At what strain along [110] under uniaxial stress does the uniaxial stress of MgS (rock salt) come to 1.9 GPa, within 0.4 GPa? I answered this with r2SCAN calculations in VASP 6.6.1. In practice, runs were possible at the following settings and no others: -3, -1.5, +1.5 and +3 %.

Starting at +3 % gives a value of 3.9 GPa. It is known that more stretching needs more tensile stress. As the result up to this point was too high, this pointed towards +1.5 %, which gave 2.0 GPa. Since this is within the tolerance, the search stopped at this point, having taken two runs.